# A search over the pressure for the lattice parameter a of NaLaZr2O6 (Pmm2)

The aim of this search is to find the pressure at which the lattice parameter a of NaLaZr2O6 (Pmm2) reaches 4.087 Å, within 0.004 Å. The question is answered with SevenNet-0 calculations in SevenNet 0.13.0. Runs can be carried out only at 0, 3, 6 and 9 GPa, so the answer has to be found among these settings.

Starting at 0 GPa, the calculation returns 4.134 Å. Pressure usually shortens the lattice parameters, as is known from physics. With the current value too high, this fixes the side on which the next setting lies, and 6 GPa was therefore run. Its result was 4.086 Å.

This result lies close enough to the target, so no further runs are needed. If the results are interpolated, the setting for exactly 4.087 Å comes out at roughly 5.88 GPa.